Finding the pressure for a target band gap in Tl3PBr6 (Fm-3m)

This search concerns Tl3PBr6 (Fm-3m) and its band gap. The target is 0.26 eV, with a tolerance of 0.02 eV. The setting to vary is the pressure, and the runs use PW91 in GPAW. All structures had already been relaxed with PBE. This is a different method from the one used for the values. Runs can be carried out at 0, 0.5, 1 and 1.5 GPa and at no other settings.

We begin with a run at 0 GPa. This gives 0.66 eV. With the starting setting at the edge of what is available and its result above the target, the search can only proceed in one direction. It moves to 1 GPa, where the calculation returns 0.38 eV. A straight line through the last two runs reaches the target at about 1.43 GPa. The nearest available setting is 1.5 GPa. It gives 0.26 eV. The result falls inside the tolerance. The search is complete.